A series of PBE calculations with CP2K was used to identify the biaxial strain in the (100) plane at which the minimum direct gap of WMo2TeO12 (P4) comes to 0.856 eV, within 0.006 eV. Structural relaxation had been carried out beforehand using r2SCAN. Calculations are available only at the following settings: -2.25, -1.5, -0.75 and 0 %.

We began at 0 %, which yields 0.781 eV. A value below the target at the limiting setting restricted the search to the settings on the opposite side. Accordingly, -1.5 % was chosen for the second run, and it gave 0.844 eV.

The direction was correct but the step too small, and a further run at -2.25 % yields 0.875 eV. Although the target of 0.856 eV is bracketed by the results at the adjacent settings -2.25 % and -1.5 %, neither result lies within the tolerance. Of the two, -1.5 % comes closest, giving 0.844 eV. Interpolating linearly between them places the target near -1.79 %.